At which biaxial strain in its plane does the electron affinity of ZrS2 (single layer) come to 5.316 eV, to within 0.010 eV? We answer this question with PBE calculations in GPAW. Runs may be carried out at -2, -1, 0, +1 and +2 %, and at no other settings.

At 0 %, the initial run gives 5.273 eV.

This is too low. With a single run the direction is not yet known, so a second run is made at +1 %. It gives 5.225 eV.

A straight line through the last two runs reaches the target at about -0.9 %. The nearest available setting is -1 %, which gives 5.322 eV.

This value is close enough to 5.316 eV, and the search is complete after three runs.

We now collect the runs described above in a single table, keeping the order in which they were made.

| strain (%) | electron affinity (eV) |
|---|---|
| 0 | 5.273 |
| 1 | 5.225 |
| -1 | 5.322 |